The minimum direct gap of Zn2SeS (P3m1) should reach 2.79 eV within 0.05 eV. The thickness of a film with (11-20) faces is varied to find the point. Method: PBE, program: SIESTA 5.4.2. Relaxation of the structures preceded these runs and used r2SCAN. The available settings are 3.9, 5.8, 7.8 and 9.7 Å. No others can be run.

Starting point: 3.9 Å. Result: 3.55 eV. Run one was at an extreme setting. The value was above the target. Only one direction is left to search. 5.8 Å was tried next. Result: 2.94 eV. Not far enough yet. Going on to 7.8 Å gives 2.78 eV. This lies within the tolerance. The search ends.